Setting the effective electron mass of HgO (Pnma) through the strain along [100] under uniaxial stress

We want to know at which strain along [100] under uniaxial stress the effective electron mass of HgO (Pnma) comes to 1.077 mₑ, give or take 0.010 mₑ. The calculations were done with rev-vdW-DF2 in VASP 6.6.1. I should say that runs are possible at -1.5, -0.75, 0, +0.75 and +1.5 % and at nothing in between.

At -1.5 %, the first calculation gave 1.002 mₑ. Next comes 0 %, with a result of 1.101 mₑ. The reason for this choice is that the first run, at an end of the available settings, gave a value that was too low, which leaves only one side open.

The target lies between the results at -1.5 % and 0 %, so the next run was at -0.75 %, in between. It gave 1.046 mₑ. The closest result comes from 0 %, at 1.101 mₑ, and it still lies outside the tolerance. The target of 1.077 mₑ sits between the results for -0.75 % and 0 %, two neighbouring settings, and a straight line between those results would reach it at about -0.33 %.